Adjusting pressure to reach a chosen change in volume per atom in InI (Cmcm)

The task was to determine at which pressure InI (Cmcm) has a change in volume per atom of -4.6 % to within 0.5 %. I answered it with LDA runs in GPAW 26.7.0. Only the settings 1, 2, 3 and 4 GPa are open to me for calculations.

The first run, at 1 GPa, gave -3.4 %.
Because the first result was too high at the extreme setting, only one side of the range is left to search. I took 2 GPa next and obtained -6.1 %.
I found no setting that gives -4.6 % within the tolerance. The settings 1 GPa and 2 GPa are adjacent, and their results lie on either side of the target without reaching it. Of the two, 1 GPa comes closest with -3.4 %. Interpolating linearly, the target would be reached at about 1.4 GPa.